Among 8 sheets that contain zinc, we search for one with an in-plane Young's modulus of 32.31 N/m within 2.00 N/m, calculating each candidate separately with PBEsol in VASP.

Earlier calculations give the following values of mean nearest-neighbour distance for the candidates.

| candidate | mean nearest-neighbour distance (Å) |
|---|---|
| CaZnCl4 | 2.5055 |
| ZnHgI4 | 2.8503 |
| Zn2PCl | 2.3218 |
| ZnHgBr4 | 2.6448 |
| ZnSiBr6 | 2.4300 |
| Zn2PBr | 2.3496 |
| ZnCl2 | 2.4475 |
| ZnIn2O4 | 2.0402 |

The choice was guided by earlier results for sheets that contain zinc, among which those with a larger mean nearest-neighbour distance mostly have a lower in-plane Young's modulus.

The first calculation, for ZnHgBr4, gives 20.17 N/m. The value lies below the target. The next candidate, CaZnCl4, has a smaller mean nearest-neighbour distance of 2.5055 Å and gives 29.80 N/m. A straight line through the last two results puts the target at a mean nearest-neighbour distance of about 2.4692 Å. Of the remaining candidates, ZnCl2 comes nearest (2.4475 Å), and it gives 38.57 N/m. The closest result in this search was 29.80 N/m for CaZnCl4. Based on the rule used and on all results so far, the wanted crystal needs a mean nearest-neighbour distance between 2.4475 Å and 2.5055 Å, and none of the remaining candidates has one. The search therefore ends without finding it.